Among 10 crystals with the Heusler structure that contain copper, a crystal with a Young's modulus of 115.6 GPa, within 4.0 GPa, is sought. Candidates are calculated one after the other with PBE in VASP. The formation energy of each candidate, as known from earlier calculations, is listed in the following table.

```
candidate  formation energy (eV/atom)
Sc2CuAg                        -0.255
TiCu2Ag                         0.010
CuRh2Sn                        -0.332
Al2CuRh                        -0.625
ScInCu2                        -0.317
ZrCdCu2                        -0.159
YZn2Cu                         -0.224
TiTaCu2                         0.093
Ni2CuSb                        -0.097
Al2CoCu                        -0.373
```

The selection is guided by a trend seen in earlier results for crystals with the Heusler structure that contain copper: where the formation energy is higher, the Young's modulus is mostly lower.

A first calculation was made for YZn2Cu, giving 46.7 GPa. Since the result was too low, Al2CuRh was chosen next for its lower formation energy of -0.625 eV/atom. A value of 135.2 GPa was obtained. That is too high, so the next candidate should have a higher formation energy: Al2CoCu, with a formation energy of -0.373 eV/atom. It gives 166.9 GPa. Contrary to the rule of thumb, Al2CoCu gave a value further from the target, which shows that the formation energy does not decide the matter alone. The search was then continued. Since the result was too high, Sc2CuAg was chosen next for its higher formation energy of -0.255 eV/atom. A value of 88.2 GPa was obtained. The linear estimate based on the last two results is a formation energy of about -0.296 eV/atom. Since ScInCu2, with -0.317 eV/atom, comes nearest among the remaining candidates, it was chosen, and 116.3 GPa was found. The target of 115.6 GPa is met by this crystal, so the search is ended here.